In this example we ask at which share of Sc replaced by Al the entropy at 298 K of ScNi (CsCl type) reaches 31 J/(K·mol of atoms), within 1 J/(K·mol of atoms). We answer the question with calculations using PBEsol in VASP. Only the settings 0, 33.3, 66.7 and 100 % are available for the calculations.

To begin with, we try 66.7 %, and the result is 28 J/(K·mol of atoms). The value is below the target, but one run alone does not show which way to move. A second run at 33.3 % yields 31 J/(K·mol of atoms). The result meets the target of 31 J/(K·mol of atoms) within the tolerance, and no further runs are needed.